**Finding among crystals of space group F-43m a crystal with a given elastic constant C11**

The aim is to find, among 10 crystals of space group F-43m, a crystal with an elastic constant C11 of 112.5 GPa, accepted within 10.0 GPa. Each candidate is calculated separately with PET-OMat-S, using UPET 0.3.1.

The following table gives the volume per atom of the candidates, as obtained in earlier calculations.

| candidate | volume per atom (Å³) |
|---|---|
| TaCo4W | 12.30 |
| BeFeNiSi | 9.81 |
| AlCo4Mo | 11.79 |
| Li2AlPt | 13.80 |
| Mg2InTl | 25.75 |
| AlCoAgPt | 14.46 |
| Ti4AlCuSe8 | 21.63 |
| CdAg2Pb | 22.35 |
| Fe2CoSn | 13.31 |
| MnFeCoSn | 13.25 |

Previous results for crystals of space group F-43m point to a common trend, in which candidates with a larger volume per atom mostly have a lower elastic constant C11. This trend is used to pick the next candidate.

The first candidate is BeFeNiSi, with a calculated elastic constant C11 of 309.0 GPa. The last result exceeds the target, so Ti4AlCuSe8 is calculated next, with a larger volume per atom of 21.63 Å³. It gives 106.1 GPa. That meets the target of 112.5 GPa within the tolerance, and the search stops after two runs.